At which strain along [001] under uniaxial stress does the volume per atom of PbTiO3 (P4mm) reach 14.159 Å³, within 0.010 Å³? Calculations with PET-OMat-S in UPET are used to answer this question. Calculations are available only at the following settings: -1.6, -0.8, 0, +0.8 and +1.6 %.

At 0 %, the starting point, the calculation returns 14.035 Å³. It is well established that stretching a crystal usually gives it more volume. As the current result was too low, the setting +1.6 % was the sensible next choice, and it returned 14.192 Å³. Since the target falls between the values found at 0 % and +1.6 %, a setting in between, +0.8 %, is tried next. The result is 14.120 Å³. The search ended without a match. The target of 14.159 Å³ falls between the results for the adjacent settings +0.8 % and +1.6 %, but both miss it by more than the tolerance allows. The nearest result came from +1.6 %, with 14.192 Å³. Interpolating linearly between the two suggests the target would be reached at about +1.23 %.

The runs described above are gathered here in a single table, arranged in the order of their execution.

| strain (%) | volume per atom (Å³) |
|---|---|
| 0 | 14.035 |
| 1.6 | 14.192 |
| 0.8 | 14.120 |